We ask at which strain along [0001] under uniaxial stress the minimum optical phonon frequency of Sc2Al2InN5 (R-3m) reaches 108 cm⁻¹, within 1 cm⁻¹, and answer with PBEsol calculations in VASP. Runs are available at -1, 0, +1 and +2 % and at no other setting.

The first run, at 0 %, gives 112 cm⁻¹. This is too high, and one run does not show which way to go, so we try -1 % next. It gives 115 cm⁻¹. The linear estimate from the last two runs points to about +1.3 %, so we run at +1 %, the closest available setting. It yields 108 cm⁻¹. This is within the tolerance, so the search ends.